### Which of the scandium-doped crystals that contain hafnium has the change in volume per atom we want

The goal: among 10 scandium-doped crystals that contain hafnium, find a change in volume per atom of 0.18 %. Within 0.03 % is fine. The change in volume per atom comes from PET-MAD-S 1.6, run in UPET, candidate by candidate. We already know the distance to the site's neighbours of each candidate from earlier calculations. Here they are.

```
candidate   crystal structure                      defect  mean distance to neighbours (Å)
ZrHf2C2                  R-3m  Sc-doped, cell of 35 atoms                            2.395
HfNb3Al2C2               P3m1  Sc-doped, cell of 32 atoms                            2.267
Y4ZrHfO10                Amm2  Sc-doped, cell of 32 atoms                            2.173
Hf2Sn2TeS7                 Cm  Sc-doped, cell of 24 atoms                            2.579
ZrHf3C4                  Pmmm  Sc-doped, cell of 32 atoms                            2.347
ZrHf2Al                  Pmm2  Sc-doped, cell of 32 atoms                            3.120
ZrHf                  WC type  Sc-doped, cell of 36 atoms                            3.205
ZrHf5                   P-6m2  Sc-doped, cell of 24 atoms                            3.187
Zr2HfTiSi4                 Pm  Sc-doped, cell of 32 atoms                            2.734
ZrHfNbN3                 Imm2  Sc-doped, cell of 30 atoms                            2.243
```

For scandium-doped crystals that contain hafnium, a larger distance to the site's neighbours mostly goes with a larger change in volume per atom. That is what earlier results show. So it guides our choice.

For Sc-doped ZrHfNbN3, the change in volume per atom is -0.54 %. That's our starting point. The value is too low, so we move to a larger distance to the site's neighbours. We take Sc-doped Zr2HfTiSi4 (2.734 Å) and get 0.03 %. That's below the target. We go for a larger distance to the site's neighbours: Sc-doped ZrHf2Al, with 3.120 Å. Result: 0.16 %. That matches 0.18 %. This is the one. It took three runs.